The goal is to find, among 11 titanium vacancies, a crystal whose defect formation energy is 13.82 eV to within 0.50 eV. The defect formation energy was computed with MACE-MPA-0 in MACE, candidate by candidate. Earlier calculations give the following outward shift of the neighbours for the candidates:

| candidate | crystal structure | defect | mean outward shift of neighbours (Å) |
|---|---|---|---|
| Ba2SrTi3O9 | P4mm | Ti vacancy (site 2 of 3), cell of 29 atoms | 0.1 |
| ZrHfTi2O8 | I-4m2 | Ti vacancy (site 2 of 2), cell of 35 atoms | 0.1 |
| Ti2C | Fd-3m | Ti vacancy, cell of 23 atoms | 0.0 |
| Hf3Ti3C2N4 | Cm | Ti vacancy (next to 2 C and 4 N), cell of 35 atoms | 0.1 |
| ZrTiAl2Sb2 | F222 | Ti vacancy, cell of 35 atoms | 0.0 |
| TiAlGa | I4_1md | Ti vacancy (next to 6 Al, 4 Ga and 2 Ti), cell of 23 atoms | 0.0 |
| ZrTiN2 | P4/mmm | Ti vacancy, cell of 31 atoms | 0.1 |
| HfTiN | Pmn2_1 | Ti vacancy, cell of 23 atoms | 0.1 |
| ZrTiSi4 | Amm2 | Ti vacancy, cell of 29 atoms | −0.1 |
| TiNbRu2 | P4/mmm | Ti vacancy, cell of 31 atoms | 0.1 |
| TiZn | CsCl type | Ti vacancy, cell of 31 atoms | −0.2 |

Looking at earlier results for titanium vacancies, those with a larger outward shift of the neighbours tend to have a higher defect formation energy. I used that to pick candidates. The Ti vacancy in ZrTiSi4 comes first, at 3.26 eV. The value falls short, so the search moves to a larger outward shift of the neighbours. The Ti vacancy in Ba2SrTi3O9, with 0.1 Å, comes out at 13.71 eV. This crystal fits 13.82 eV, which means the search is over after two runs.